# Selecting from crystals that contain vanadium by formation energy

Among 16 crystals that contain vanadium, we look for a formation energy of -0.3998 eV/atom, give or take 0.0500 eV/atom. The candidates are calculated one after another using PBE+D3(BJ) in GPAW. Earlier work has given us the volume per atom for all candidates, shown in the following table.

| candidate | volume per atom (Å³) |
|---|---|
| V2Pt2TeS7 (P3m1) | 17.6 |
| VWMo2Te8 (Pm) | 23.7 |
| VGeSe4 (P-3m1) | 20.6 |
| Hf3VS8 (P2/m) | 20.4 |
| TiVS4 (P-3m1) | 17.0 |
| VW3Se6S2 (Pm) | 18.9 |
| VMoSe2S2 (P3m1) | 18.1 |
| VPtS4 (P2/m) | 17.4 |
| Hf2VS6 (C2/m) | 20.0 |
| V2Mo2Se3S5 (P3m1) | 17.8 |
| VBiAs2Cl2 (P-6m2) | 21.1 |
| VBiTe4 (P-6m2) | 26.8 |
| ScVTe4 (P-6m2) | 26.0 |
| VSn2Se4S2 (C2/m) | 22.4 |
| HfTaVSe6 (P3m1) | 21.4 |
| ScVTe10 (Amm2) | 30.7 |

Earlier results give us a hint for crystals that contain vanadium. Those whose volume per atom is larger mostly have a formation energy that is higher, so we pick candidates with that in mind.

We start with VW3Se6S2, whose formation energy comes out as -0.6779 eV/atom. Too low. We move to VBiAs2Cl2, whose volume per atom is larger at 21.1 Å³, and get -0.1714 eV/atom. From a straight line through the last two points, the target should sit at a volume per atom of about 20.1 Å³. Hf2VS6, at 20.0 Å³, is the closest one left and gives -1.3945 eV/atom. A straight line through the last two results puts the target at a volume per atom of about 20.9 Å³. Of the crystals left, VGeSe4 comes nearest, at 20.6 Å³, and gives -0.3969 eV/atom. That meets the target of -0.3998 eV/atom, and this crystal is the one we were after.